**A search of crystals of four elements for a given minimum direct gap**

This experiment searches 14 crystals of four elements for a minimum direct gap of 1.55 eV, allowing 0.20 eV either way. Each candidate is calculated separately with PBE0, using VASP 6.6.1. Structural relaxation was not part of these runs. It had been done before, with r2SCAN.

The following table lists the candidates with their mean atomic mass, which is known beforehand.

```
candidate     structure  mean atomic mass (u)
Sr2HfSnO6          I4/m                  56.8
LiV4BiO12           P-1                  34.0
ScNbPb2O6        P4/mmm                  64.8
Cd3Hg3Te4S2          Pm                 126.1
MgVAsO6              Cm                  27.4
Hg6TeSeS4          P3m1                 128.2
Sr2ScTaO6        P4/mmm                  49.7
ZnSiSbAs     I2_12_12_1                  72.5
GaCuW2O8           C2/c                  52.4
Ba2TiSnO6        P4/mmm                  53.7
AlGa2SbAs2         P3m1                  73.0
YSc2InN4           Cmmm                  43.7
CdAg2SnS4          Ama2                  71.9
Sr2ZrSnO6          I4/m                  48.1
```

Earlier results for crystals of four elements show that those with a higher mean atomic mass mostly have a smaller minimum direct gap. This guides the choice of the next candidate. Candidate 1 is Sr2ZrSnO6, giving 6.58 eV. The result lies above the target, which points to a higher mean atomic mass. The next candidate is Cd3Hg3Te4S2, with 126.1 u, and it gives 0.92 eV. The value is too low, so the search turns to a lower mean atomic mass: AlGa2SbAs2, at 73.0 u, gives 1.18 eV. Since the value is too low, the next crystal should have a lower mean atomic mass. The choice is ScNbPb2O6, at 64.8 u, and it yields 3.13 eV. Joining the last two results by a straight line gives a mean atomic mass of roughly 71.4 u for the target. The nearest candidate left is CdAg2SnS4 (71.9 u), and it gives 1.77 eV. A straight line through the last two results puts the target at a mean atomic mass of about 73.0 u. Of the remaining candidates, ZnSiSbAs comes nearest (72.5 u), and it gives 1.63 eV. The result matches the target of 1.55 eV within the tolerance, and this crystal is the one sought. The search ends after six runs.